To establish the biaxial strain in the (001) plane that gives Sc2Te3 (C2/c) a density of 6.280 g/cm³ (tolerance 0.010 g/cm³), a series of PBEsol calculations was performed with GPAW 26.7.0. Runs are available at 0, +1, +2 and +3 % and at no other settings.

We began at +2 %, which yielded 6.112 g/cm³.

It is known that stretching a crystal usually lowers its density. With the current value too low, the search moved to 0 %, where the result was 6.276 g/cm³.

The result is within the tolerance, and no further runs were needed. In total the search took two runs.